# Searching among crystals that contain molybdenum for a target volume per atom

Which of these 10 crystals that contain molybdenum has a volume per atom of 15.195 Å³, within 0.300 Å³? To answer that, the candidates were calculated one at a time with PET-OMat-S in UPET.

The mean atomic mass of every candidate was known beforehand. Here it is:

| candidate | mean atomic mass (u) |
|---|---|
| TaVMoC2 (R3m) | 70.37 |
| Ni2IrMoSi4 (Pm) | 64.74 |
| Nb4MoCN4 (R3m) | 53.56 |
| Ta2W2Mo3 (C2/m) | 145.35 |
| NiMoSi2 (P2_1) | 52.70 |
| MnMoN2 (P6_3/mmc) | 44.73 |
| Nb2W2Mo (I4/mmm) | 129.89 |
| Al7Pt3WMo (P312) | 87.83 |
| CrMo (Cmmm) | 73.97 |
| W2Mo5N7 (P-6m2) | 67.53 |

Among crystals that contain molybdenum, a higher mean atomic mass has mostly gone with a larger volume per atom in earlier results. I used that to guide the choice. Starting with MnMoN2, the calculated volume per atom is 9.344 Å³. This is less than the target, which points toward a higher mean atomic mass. Nb2W2Mo, with 129.89 u, gives 16.854 Å³. This is more than the target, which points toward a lower mean atomic mass. Al7Pt3WMo, with 87.83 u, gives 15.330 Å³. This crystal is the answer, since its result is within the tolerance of the target.